The question: which of 13 crystals that contain gallium has a Young's modulus of 212.47 GPa, within 8.00 GPa? We calculate the Young's modulus with PET-OMat-S in UPET 0.3.1, one candidate at a time.

From earlier calculations we already know the volume per atom of each candidate:

```
candidate	volume per atom (Å³)
Ga7Mo (Fm-3m)	16.438
Ga2IrRu (P4/mmm)	14.034
Ga3InSb3As (Amm2)	29.921
GaInSbN (Pmm2)	22.081
GaAlN2 (P-4m2)	11.190
TiGa2Ag (P-6m2)	16.830
YGaN2 (P-4m2)	14.953
AlGa2In2N5 (I-4m2)	13.109
GaIn2TlSb4 (Pm)	35.440
Cr2Ga (I4/mmm)	12.606
Ga2InBi3 (I-4m2)	35.986
Ga2FeMoGe2 (P-4m2)	16.085
GaIn2As2N (Cm)	22.415
```

For crystals that contain gallium, earlier results suggest a simple rule: a larger volume per atom mostly means a lower Young's modulus. We follow it here.

First up is GaAlN2, with a Young's modulus of 284.97 GPa. Since the result is above the target, we pick Ga7Mo, with a larger volume per atom of 16.438 Å³. Result: 20.83 GPa. A linear estimate from the last two results points to a volume per atom of roughly 12.630 Å³. The closest remaining candidate is Cr2Ga, at 12.606 Å³, which gives 212.56 GPa. That is within the tolerance, so the search is over.